Which of 12 films that contain barium has an electron affinity of 2.0 eV, within 0.1 eV? To answer this, we calculate the electron affinity of one candidate after another with HSE06 in VASP. The geometries were not optimized anew: they had been relaxed beforehand with PBE. For each candidate, the band gap has already been calculated. The table gives these values.

| candidate | crystal structure | film | band gap (eV) |
|---|---|---|---|
| BaTe(110) | rock salt | 12.5 Å | 1.95 |
| Ba2S3(110) | I4_1md | 8.6 Å | 3.11 |
| BaHCl(100) | P4/nmm | 8.8 Å | 4.70 |
| Ba2LaNbO6(010) | C2/m | 12.3 Å | 3.65 |
| BaZrS3(100) | Pnma | 10.8 Å | 1.83 |
| BaF2(111) | fluorite | 7.2 Å | 7.67 |
| BaCd2As2(10-11) | P-3m1 | 7.1 Å | 1.39 |
| Ba2TiO4(001) | I4/mmm | 13.5 Å | 3.17 |
| Ba3Zn2As4(010) | C2/m | 9.0 Å | 0.54 |
| BaCd2TeC(11-20) | P3m1 | 8.8 Å | 1.20 |
| BaSrMg4N4(110) | – | 11 Å, Sr at the surface | 0.46 |
| BaS(110) | rock salt | 6.8 Å | 2.00 |

Since earlier results for films that contain barium show that a larger band gap mostly accompanies a smaller electron affinity, we let the band gap guide the choice. The first calculation, for BaTe(110), yields an electron affinity of 2.4 eV. As the result is too high, we proceed to Ba2S3(110), whose band gap of 3.11 eV is larger. The calculation gives 1.6 eV. A linear estimate from the last two results places the target near a band gap of 2.53 eV. The closest remaining candidate is BaS(110), with 2.00 eV. It yields 2.0 eV. The value is within the tolerance of the target, and this crystal is the one sought.